The question here is which of 9 iridium-doped crystals has a change in volume per atom of −0.6 %, within 0.1 %. The change in volume per atom is calculated for one candidate at a time with SevenNet-l3i5 in SevenNet.

Earlier calculations give the distance to the site's neighbours of each candidate, as listed below.

<table>
<tr><th>candidate</th><th>crystal structure</th><th>defect</th><th>mean distance to neighbours (Å)</th></tr>
<tr><td>Hf4Co7Ge6</td><td>Im-3m</td><td>Ir-doped, cell of 34 atoms</td><td>2.5668</td></tr>
<tr><td>Al2Ru</td><td>I4/mmm</td><td>Ir-doped, −0.5% biaxial strain in the (001) plane, cell of 27 atoms</td><td>2.7972</td></tr>
<tr><td>Cu2ZnSnSe4</td><td>I-4</td><td>Ir-doped, cell of 32 atoms</td><td>2.4084</td></tr>
<tr><td>Zr3Ni3Sb4</td><td>I-43d</td><td>Ir-doped, cell of 40 atoms</td><td>2.7260</td></tr>
<tr><td>Ta2O5</td><td>Cmmm</td><td>Ir-doped, cell of 28 atoms</td><td>1.9735</td></tr>
<tr><td>Co3Ru</td><td>P6_3/mmc</td><td>Ir-doped, cell of 24 atoms</td><td>2.5460</td></tr>
<tr><td>Ru</td><td>fcc</td><td>Ir-doped, cell of 27 atoms</td><td>2.7064</td></tr>
<tr><td>NiRuSi4</td><td>Cmmm</td><td>Ir-doped, +3% biaxial strain in the (110) plane, cell of 24 atoms</td><td>2.4972</td></tr>
<tr><td>Ni3Pt</td><td>Cu3Au type</td><td>Ir-doped, cell of 32 atoms</td><td>2.5479</td></tr>
</table>

As earlier results for iridium-doped crystals show, those with a larger distance to the site's neighbours tend to have a larger change in volume per atom, which serves as a guide in choosing candidates.

For Ir-doped Hf4Co7Ge6, the first candidate, the change in volume per atom comes out as 1.4 %. With the value too high, Ir-doped Ta2O5 follows, having a smaller distance to the site's neighbours of 1.9735 Å. It gives −0.8 %. With the value too low, Ir-doped Cu2ZnSnSe4 follows, having a larger distance to the site's neighbours of 2.4084 Å. It gives −2.8 %. Moving away from the target, the result for Ir-doped Cu2ZnSnSe4 runs against the rule of thumb, and distance to the site's neighbours evidently is not all that counts. The search goes on. Since the value is too low, a crystal with a larger distance to the site's neighbours is chosen next. This is Ir-doped Ni3Pt, with 2.5479 Å, and it gives −0.6 %. This crystal is therefore the one that was sought.